At which biaxial strain in the (11-20) plane does the mean nearest-neighbour distance of MnSe (NiAs type) reach 2.601 Å, within 0.001 Å? We answer this with PBEsol calculations in VASP. Only a fixed set of settings can be used. These are 0, +1.2, +2.4 and +3.6 %.

We begin with +3.6 % and obtain 2.609 Å. So far the result is too high. Because stretching a crystal usually moves its atoms apart, the next setting is +2.4 %. It gives 2.605 Å.

We draw a straight line through the last two results. It meets the target near +1.2 %. We run at +1.2 %, the closest setting, and get 2.601 Å. The value matches 2.601 Å within the tolerance, and no further run is needed.